I want to know at which biaxial strain in the (0001) plane the volume per atom of PbSb2O6 (P-31m) reaches 14.765 Å³, within 0.030 Å³. I answer this with LAK calculations in VASP 6.6.1. The available runs cover -4.5, -3, -1.5 and 0 % and nothing in between.

The first run, at 0 %, gives 14.973 Å³. With the value too high, I used what is known from physics: stretching a crystal usually gives it more volume. That pointed me to -3 %, and the run gave 14.578 Å³. A straight line through the last two runs reaches the target at about -1.6 %. The nearest setting available is -1.5 %, which gives 14.783 Å³. This result meets the target within the tolerance, and three runs were enough.

I list the runs below in the same order as I carried them out.

```
strain (%)  volume per atom (Å³)
0                         14.973
-3                        14.578
-1.5                      14.783
```